Using VASP 6.6.1 at the SCAN level, we looked for a crystal among 14 crystals that contain oxygen whose volume per atom is 8.968 Å³, within 0.200 Å³, one calculation at a time. For all candidates the mean atomic mass is already available:

| candidate | structure | mean atomic mass (u) |
|---|---|---|
| Ba2LaTaO6 | R-3 | 69.1 |
| GePbO4 | Cmmm | 57.3 |
| Ba2MgWO6 | Fm-3m | 57.9 |
| BaMoO3 | cubic perovskite | 56.3 |
| TaVO5 | Pmn2_1 | 44.6 |
| CaSnO3 | cubic perovskite | 41.4 |
| SnSiO4 | Cc | 35.1 |
| HfGeO3 | P4mm | 59.8 |
| RbBiO2 | R-3m | 81.6 |
| LaO | rock salt | 77.5 |
| MgGeO3 | Cmcm | 29.0 |
| ZrHfGe2O8 | I-4m2 | 45.2 |
| BaZr2SnO6 | Amm2 | 53.4 |
| SrHf2PbO6 | Fm-3m | 74.8 |

Going by earlier results for crystals that contain oxygen, candidates with a higher mean atomic mass should mostly have a larger volume per atom, so the choice is made on that basis.

The search starts with CaSnO3, giving 12.922 Å³. Too high. A lower mean atomic mass should help, so MgGeO3 (29.0 u) comes next, giving 9.100 Å³. That identifies the crystal sought, and no further candidates are needed.